The goal is the biaxial strain in the (001) plane that brings the volume per atom of ZnSnP2 (I-42d) to 21.83 Å³, within 0.05 Å³. We calculate with PBEsol in VASP. The data set contains runs at -2, -1, 0, +1 and +2 % only.

We start at 0 % and obtain 22.30 Å³.
Because the value is too high and stretching a crystal usually gives it more volume, the search chooses -2 % next. That run returns 21.83 Å³.
That meets the target: at -2 %, the result is 21.83 Å³.